We search 9 crystals of space group R-3m for one whose net spin moment per atom equals 0.887 μB within 0.030 μB. Each candidate requires a calculation with RPBE, carried out in SIESTA. The crystal structures had been relaxed with PBEsol before these calculations.

For each candidate, the density of states near the Fermi level has already been calculated. These values are collected in the following table.

| candidate | DOS within 0.2 eV of the Fermi level (states/eV per atom) |
|---|---|
| Co3PtSiS2 | 0.697 |
| Co2Ni2Cu | 1.079 |
| AlCo2Rh | 1.185 |
| Co2Ni2Ag | 1.218 |
| Co2RhRu | 1.382 |
| Co2PtRh | 1.187 |
| Co2RhIr | 1.401 |
| Co3PtGeS2 | 0.765 |
| Co2NiRh | 1.246 |

Earlier results for crystals of space group R-3m show that those with a higher density of states near the Fermi level mostly have a larger net spin moment per atom. This guides the choice of the next candidate. The search opens with Co3PtSiS2. Its net spin moment per atom is 0.390 μB. The result falls short of the target. The next candidate therefore has a higher density of states near the Fermi level: Co2Ni2Cu (1.079 states/eV per atom), which gives 0.905 μB. This crystal is therefore the one that was sought, and the search ends here.